The aim is the biaxial strain in the (100) plane that brings the band gap of TiO2 (Pbcn) to 2.68 eV, within 0.01 eV. Calculations with LDA in Quantum ESPRESSO 7.5 answer this. Computations were restricted to -2, -1, 0, +1 and +2 %.

We start at -2 %, which gives 2.70 eV. The value from the first run, made at an extreme setting, exceeds the target. The search therefore moves to the settings on one side, starting with -1 %, which gives 2.68 eV. This is within tolerance of the target, and the search ends.